**Finding a crystal with a chosen lattice parameter a among crystals with the zinc-blende structure**

Which of these 10 crystals with the zinc-blende structure has a lattice parameter a of 5.191 Å, within 0.060 Å? I calculate the lattice parameter a one candidate at a time, with rSCAN in VASP 6.6.1.

The mean atomic mass is known in advance for all candidates:

\begin{tabular}{lr}
\hline
candidate & mean atomic mass (u) \\
\hline
GeSn & 96 \\
SnC & 65 \\
SiSn & 73 \\
BeSe & 44 \\
TiGe & 60 \\
BeTe & 68 \\
BeS & 21 \\
TiC & 30 \\
InBi & 162 \\
MgTe & 76 \\
\hline
\end{tabular}

Among crystals with the zinc-blende structure, a higher mean atomic mass has mostly gone with a larger lattice parameter a in earlier results. This guides my choice. I begin with TiC and get a lattice parameter a of 4.714 Å. Too low a result was obtained, and the next candidate, TiGe, was picked for its higher mean atomic mass of 60 u. Its result is 5.825 Å. Linear estimate: the target lies near a mean atomic mass of 43 u. The closest remaining candidate is BeSe (44 u), which gives 5.156 Å. This crystal fits, which ends the search.